Setting the mean nearest-neighbour distance of TaNbC2 (P-6m2) through adjustment of the pressure

For TaNbC2 (P-6m2), the pressure is sought at which the mean nearest-neighbour distance equals 2.0865 Å within 0.0050 Å. The search uses PBEsol as implemented in VASP. The set of permitted settings is limited to 0, 5, 10 and 20 GPa, and any run must use one of these.

The search begins at 0 GPa, where the value is 2.1250 Å.

The value so far is too high. Since pressure usually brings the atoms closer together, the next setting lies on the side this indicates, and 10 GPa gives 2.0973 Å.

The change was in the right direction but too small. A run further along, at 20 GPa, gives 2.0735 Å.

The search ends without a match. Settings 10 GPa and 20 GPa are neighbours, and their results bracket the target of 2.0865 Å, yet both fall outside the tolerance. Of the two, 10 GPa comes closest, with 2.0973 Å, and linear interpolation puts the target at roughly 14.5 GPa.